To find the biaxial strain in its plane that gives In4Se3S (single layer) a mean nearest-neighbour distance of 2.639 Å (within 0.002 Å), I ran UPET with PET-OMat-S+D3(BJ) at several settings. Keep in mind that the settings are limited to 0, +0.8, +1.6 and +2.4 %.

I began with a run at 0 %. It came out at 2.619 Å. The value so far is too low. We know that stretching a crystal usually moves its atoms apart. So I tried +0.8 % next. It gives 2.626 Å.

From the last two runs, a linear estimate gives roughly +2.29 %. So I ran +2.4 %, the nearest setting. That gave 2.642 Å. The target lies between the results at +0.8 % and +2.4 %. So I tried +1.6 %, which lies between them. It gave 2.634 Å. Between +1.6 % and +2.4 % there is no other setting. The target of 2.639 Å is between their results, yet neither is within the tolerance. So I stop here. The closest is +2.4 %, at 2.642 Å. Interpolating gives about +2.10 %.

All runs are in the table below, first to last.

| strain (%) | mean nearest-neighbour distance (Å) |
|---|---|
| 0 | 2.619 |
| 0.8 | 2.626 |
| 2.4 | 2.642 |
| 1.6 | 2.634 |